Selection of crystals of three elements with a given refractive index

Which of 11 crystals of three elements has a refractive index of 1.69, within 0.05? The refractive index is calculated with PBE in VASP, one candidate at a time.

Earlier calculations give the minimum direct gap for every candidate, as shown in the following table.

| candidate | structure | minimum direct gap (eV) |
|---|---|---|
| BiSeCl | Pnma | 1.64 |
| Li2ClF | P4/mmm | 6.62 |
| TiSnO4 | Pmma | 2.67 |
| Al5AsP4 | I-4 | 1.98 |
| Ce2ZrO6 | I4/mmm | 1.96 |
| KInS2 | R-3m | 2.00 |
| CaBe2As2 | P-3m1 | 1.36 |
| RbBF4 | P4/mbm | 6.01 |
| HfSnO4 | I4_1/amd | 2.46 |
| CaBi2O4 | Cmcm | 1.43 |
| SnSiO4 | Pnc2 | 2.20 |

Earlier results for crystals of three elements show that those with a larger minimum direct gap mostly have a lower refractive index. This trend guides the choice of candidates. A first calculation for HfSnO4 gives 2.21. The value is too high, so we turn to RbBF4, whose minimum direct gap is larger at 6.01 eV. Its result is 1.52. The value is too low, so we turn to TiSnO4, whose minimum direct gap is smaller at 2.67 eV. Its result is 1.66. This crystal meets the target of 1.69 within the tolerance, and the search stops.